Screening crystals of space group P-3m1 for a target mean nearest-neighbour distance

Among 14 crystals of space group P-3m1, one with a mean nearest-neighbour distance of 2.25 Å to within 0.02 Å is sought. Candidates are calculated one after another, using PET-OMat-S in UPET 0.3.1. The candidates and their known mean atomic mass are listed below.

```
candidate    mean atomic mass (u)
Cs2MnNiI6                   114.1
ZrHf3Al4N8                   52.9
Cd3SeS2                      80.1
Al6Co2CuIr3                  76.7
Co2PtSi6                     53.5
Mg4CdSnO6                    35.4
LiAgSi2B2                    32.1
SrZn2As2                     73.6
TiMnP2                       41.2
HfNbN2                       74.9
RuOs                        145.6
ZnNiTe2                      94.8
Hf4In2CN                    121.2
CoCu2                        62.0
```

Earlier results for crystals of space group P-3m1 show that those with a higher mean atomic mass mostly have a larger mean nearest-neighbour distance. This guides the choice of candidates. Cs2MnNiI6 is calculated first. Its mean nearest-neighbour distance is 3.07 Å. As the result lies above the target, LiAgSi2B2 is chosen next for its lower mean atomic mass of 32.1 u. It yields 2.25 Å. The result agrees with the target of 2.25 Å within the tolerance, and this crystal is therefore the one that was sought.